The effective hole mass of ZrTiO4 (Pmmm) should come to 2.13 mₑ, within 0.02 mₑ. I search over the strain along [010] under uniaxial stress, with rSCAN in VASP. The geometries come from an earlier r2SCAN relaxation. My choice is limited to -2.4, -1.2, 0, +1.2 and +2.4 %.

I start at 0 %. It gives 2.23 mₑ. Above the target. To find the direction, I add a run at +1.2 %. It gives 2.37 mₑ. A straight line through the last two runs reaches the target at about -0.9 %. The nearest setting available is -1.2 %, which gives 2.14 mₑ. That meets the target of 2.13 mₑ, and I end the search.

Below are all runs, in the order in which I ran them.

| strain (%) | hole mass (mₑ) |
|---|---|
| 0 | 2.23 |
| 1.2 | 2.37 |
| -1.2 | 2.14 |